Using PBEsol in VASP, we search for the biaxial strain in the (111) plane at which the in-plane stress of Si (diamond) equals -4.46 GPa, give or take 0.40 GPa. Calculations are available only at -2, -1, +1 and +2 %, so the answer has to be one of these settings.

Starting at +2 %, we find 4.05 GPa. +1 % is the next choice: the value is too high, and more stretching needs more tensile stress. It yields 2.10 GPa. The linear estimate from the last two runs is about -2.4 %. The nearest setting we can use is -2 %, giving -4.59 GPa. The result is therefore acceptable and no further runs are needed.